The aim here is to find the biaxial strain in the (0001) plane at which Pt4Bi7Sb (R3) attains a volume per atom of 26.00 Å³, to within 0.03 Å³. The answer comes from calculations with PET-OMat-S, run in UPET 0.3.1. Within this study, a crystal can be computed at -1.6, -0.8, 0, +0.8 and +1.6 % only.

The first run, at 0 %, gives 26.20 Å³. It is well established that stretching a crystal usually gives it more volume. As the current result was too high, the setting −1.6 % was the sensible next choice, and it returned 25.86 Å³.

A straight line through the previous two results meets the target at approximately −0.94 %. Running at the nearest available setting, −0.8 %, gives 26.02 Å³. With this result inside the tolerance, the search is complete after three runs.